**Which share of As replaced by Sb gives the target bulk modulus for Al3As2P (Cm)**

To find out which share of As replaced by Sb brought the bulk modulus of Al3As2P (Cm) to 61.6 GPa (within 0.5 GPa), I did a series of calculations in UPET 0.3.1 with PET-OMAD-S. The calculations could only be run at 0, 25, 50 and 75 %.

At 25 %, the first result was 68.5 GPa. Too high, and one point was not enough to know the direction. A second run at 75 % gave 61.7 GPa. With that run inside the tolerance, the search was complete after two runs.